A search of crystals that contain boron for a prescribed minimum direct gap

This entry searches 13 crystals that contain boron for a minimum direct gap of 2.0 eV, allowing a deviation of 0.2 eV. Each candidate is calculated separately with PBEsol in FLEUR MaX-R8.1. Structural relaxation preceded these calculations and was carried out with PBE. Known in advance for all candidates is the mean atomic mass, as listed here:

| candidate | structure | mean atomic mass (u) |
|---|---|---|
| B3SbP2 | Imm2 | 36 |
| B3SbAs2 | Imm2 | 51 |
| AlB3N4 | P3m1 | 14 |
| SnPbB12 | P4/mmm | 33 |
| B6P | R-3m | 14 |
| AlB2N3 | Cmc2_1 | 15 |
| Li3CuB4C4 | P2/m | 15 |
| Al3BAs4 | P-43m | 49 |
| ScBN2 | P3m1 | 21 |
| BAs | wurtzite | 43 |
| AlB2N3 | Imm2 | 15 |
| BP | R-3m | 21 |
| BN | wurtzite | 12 |

The selection is guided by a trend found earlier for crystals that contain boron: those with a higher mean atomic mass tend to have a smaller minimum direct gap.

The search begins with Al3BAs4. Its minimum direct gap is calculated to be 1.1 eV.

A lower mean atomic mass is called for, as the last value was too low. For BAs, with a mean atomic mass of 43 u, the calculation gives 2.0 eV.

This crystal is the one sought, and the search concludes after two runs.